We are looking for a crystal among 11 crystals of space group P-4m2 with a minimum direct gap of 0.60 eV, give or take 0.10 eV. Each candidate is calculated in turn with PBEsol in the unnamed plane-wave code. Earlier calculations give the formation energy for each candidate:

| candidate | formation energy (eV/atom) |
|---|---|
| Mg3CdTe4 | −0.713 |
| AlGaIn2As4 | −0.263 |
| MgZnTe2 | −0.592 |
| Al3CuP2S2 | −0.696 |
| Mg4Te3Se | −0.911 |
| GaIn3As2P2 | −0.220 |
| AlGa7As8 | −0.327 |
| Zn2SeO | −0.946 |
| Si3SnO8 | −2.401 |
| Al3AgAs2Se2 | −0.487 |
| LuTaO4 | −3.124 |

For crystals of space group P-4m2, earlier results suggest that the formation energy and the minimum direct gap tend to move in opposite directions: a higher formation energy mostly means a smaller minimum direct gap. That guides which candidate to try.

1. Our first calculation is for GaIn3As2P2. The result is 0.17 eV.
2. Too low, so the next candidate should have a lower formation energy. We take MgZnTe2 (−0.592 eV/atom) and get 1.53 eV.
3. A linear estimate from the last two results points to a formation energy of roughly −0.338 eV/atom. The closest remaining candidate is AlGa7As8, at −0.327 eV/atom, which gives 0.58 eV.

So this crystal matches within the tolerance, and the search stops here.